We have 12 crystals that contain arsenic. We want one whose shear modulus is 39.8 GPa, give or take 4.0 GPa. The shear modulus comes from r2SCAN+rVV10 calculations in VASP, one crystal after another. Earlier calculations give the mean nearest-neighbour distance of each candidate:

| candidate | structure | mean nearest-neighbour distance (Å) |
|---|---|---|
| PbAs2O6 | P-31m | 1.9173 |
| Al3As2P | I-4m2 | 2.4147 |
| BAs | zinc blende | 2.0696 |
| In3As2P | I-4m2 | 2.5973 |
| As2Te2Se | R-3m | 2.8061 |
| RuAs2 | Pnnm | 2.4504 |
| TiAs | rock salt | 2.5827 |
| GaIn3As4 | Pmm2 | 2.5436 |
| NiAs2O6 | P-31m | 1.8602 |
| Ga3As2P | I-4m2 | 2.4063 |
| BAs | P-6m2 | 1.9440 |
| Al3SbAs2 | I-4m2 | 2.5037 |

In crystals that contain arsenic, mean nearest-neighbour distance and shear modulus mostly move in opposite directions: a larger mean nearest-neighbour distance goes with a lower shear modulus. Earlier results show this, and we use it here.

1. We calculate Ga3As2P first. It gives 50.5 GPa.
2. This is too high. So the next crystal should have a larger mean nearest-neighbour distance. We take Al3SbAs2, with mean nearest-neighbour distance 2.5037 Å. It gives 39.3 GPa.

So this is the crystal we were looking for.